A wanted density of states near the Fermi level among crystals of space group I4/mmm that contain carbon

Target: a density of states near the Fermi level of 0.37 states/eV per atom, tolerance 0.01 states/eV per atom, among 10 crystals of space group I4/mmm that contain carbon. The calculations use PBE in VASP 6.6.1 and treat one candidate at a time. From earlier calculations, the candidates have the following mean nearest-neighbour distances:

| candidate | mean nearest-neighbour distance (Å) |
|---|---|
| Hf2TiC3 | 2.228 |
| Ag2BC2 | 1.777 |
| Cu2BC2 | 1.707 |
| ZrHf2C3 | 2.321 |
| Zr2HfC3 | 2.334 |
| Ti4TaC5 | 2.151 |
| Au2BC2 | 1.775 |
| LuNi2P2C | 2.032 |
| Ta2MoC3 | 2.194 |
| ZnIr2C2 | 2.202 |

Earlier results on crystals of space group I4/mmm that contain carbon guide the selection. Where the mean nearest-neighbour distance is larger, the density of states near the Fermi level is mostly lower.

1. We start with ZrHf2C3. Its density of states near the Fermi level comes out as 0.14 states/eV per atom.
2. The value is too low. Next comes Ag2BC2, with a smaller mean nearest-neighbour distance of 1.777 Å, and it gives 0.36 states/eV per atom.

This is the crystal sought. The search takes two runs in all.